This memo tracks a search on InP (zinc blende). The share of P replaced by N is varied until the longitudinal speed of sound is 4.74 km/s within 0.02 km/s. All runs use PBE in the unnamed code. Results can be obtained only for 0, 25, 50, 75 and 100 %.

Run 1 at 100 % gives 5.35 km/s. The first run used a setting at the end of the range. Its result was too high. Only settings on one side remain. The next run uses 75 %. It gives 5.05 km/s. A linear estimate puts the target near 49 %. The run at 50 %, the nearest available, gives 4.86 km/s. By a straight line through the last two results, the target lies at about 34 %. Closest setting: 25 %. It gives 4.74 km/s. The result is close enough to 4.74 km/s. The search ends here, after four runs.